I search 12 crystals that contain titanium for a transverse speed of sound of 3.36 km/s ± 0.10 km/s, calculating one candidate after another with LDA in Quantum ESPRESSO.

Earlier calculations supply the following volumes per atom for the candidates.

| candidate | structure | volume per atom (Å³) |
|---|---|---|
| TiRu | CsCl type | 13.793 |
| TiIr3 | Cu3Au type | 13.817 |
| BaTiS3 | R3m | 21.105 |
| TiPdGe | half-Heusler | 16.534 |
| Ti4C3N | Pm-3m | 9.514 |
| Ti2CN | P4/mmm | 9.364 |
| TiAlN2 | P4/mmm | 8.731 |
| Ti3RuOs2 | P-3m1 | 13.962 |
| TiAlCu2 | Heusler | 12.765 |
| Ba2TiNbO6 | Fm-3m | 12.780 |
| BaTiO3 | R3m | 12.297 |
| Ti2VC3 | I4/mmm | 9.277 |

Earlier results for crystals that contain titanium show that those with a larger volume per atom mostly have a lower transverse speed of sound. I use this to guide the choice. My first run is for TiAlCu2. The transverse speed of sound is 3.21 km/s. That is too low, so I turn to a crystal with a smaller volume per atom: BaTiO3, at 12.297 Å³. It gives 3.39 km/s. That puts it within the tolerance of the target, so this is the crystal sought, found after two runs.